It is to be determined at which biaxial strain in the (0001) plane a shear modulus of 71.23 GPa ± 0.60 GPa is obtained for TiSiC2 (R3m). PBEsol calculations are run in Quantum ESPRESSO for this. Only the settings -0.75, 0, +0.75 and +1.5 % can be used for the runs.

A first run at 0 % gives 64.17 GPa. The value is too low. Since the direction is not yet known, -0.75 % is tried next, and 58.33 GPa is obtained. A straight line through the last two runs reaches the target at about +0.91 %. The nearest available setting, +0.75 %, gives 68.20 GPa. The last two runs are joined by a straight line, which meets the target at about +1.21 %. The nearest setting, +1.5 %, gives 70.96 GPa. With this, the target of 71.23 GPa is met within the tolerance, and the search is ended.